The task: find, among 9 crystals that contain manganese, a crystal whose density of states near the Fermi level is 0.24 states/eV per atom, within 0.03 states/eV per atom. Each candidate gets its own r2SCAN calculation in the unnamed code. All structures here are relaxed beforehand with PBE.

The mean atomic mass is known for all candidates. The table collects it.

| candidate | mean atomic mass (u) |
|---|---|
| MnAl2B6 (R-3m) | 19 |
| Mn2Fe4HgGe (R-3m) | 76 |
| Mn2In2N3Cl3 (P-6m2) | 49 |
| MnAs (NiAs type) | 65 |
| MnFe2Pt (Pmm2) | 90 |
| MnFe5Ge2Sn2 (Cm) | 72 |
| Mn3Pt3SbP2 (P-6) | 104 |
| MnAl2Ag (P4/mmm) | 54 |
| MnCoRu2 (Imm2) | 79 |

For crystals that contain manganese, earlier results link a higher mean atomic mass to a higher density of states near the Fermi level in most cases. We let this steer the search.

We begin the search with Mn2Fe4HgGe and obtain 1.01 states/eV per atom.

We need a lower value, so we choose MnAl2B6, with a lower mean atomic mass of 19 u. Its result is 0.23 states/eV per atom.

That value matches the target, 0.24 states/eV per atom, and the search ends after two runs.